Our aim is to tune the share of S replaced by Te until the band gap of W2MoSe2S4 (single layer) equals 1.561 eV within 0.020 eV, with every step computed using PBEsol in VASP. In answering it, we can draw only on calculations at 0, 25, 50, 75 and 100 %, the settings at which runs are possible.

We begin at 75 %, where the calculation yields 1.404 eV. The value so far lies below the target. Since one run cannot show the direction to go, we try 100 % next and obtain 1.285 eV. From the last two points, a straight line hits the target at about 42 %. Running at 50 %, as close as the settings allow, yields 1.517 eV. Moving further in the same direction, to 0 %, follows from the last step having come up short. The result there is 1.775 eV. Since the runs at 0 % and 50 % bracket the target, we choose 25 %, which lies between them, and obtain 1.612 eV. Although the target of 1.561 eV lies between the results for 25 % and 50 %, which are neighbours among the available settings, neither result is within the tolerance, so no setting meets the requirement. The nearest is 50 %, giving 1.517 eV. Interpolating linearly between the two suggests that the target would be reached at roughly 38 %.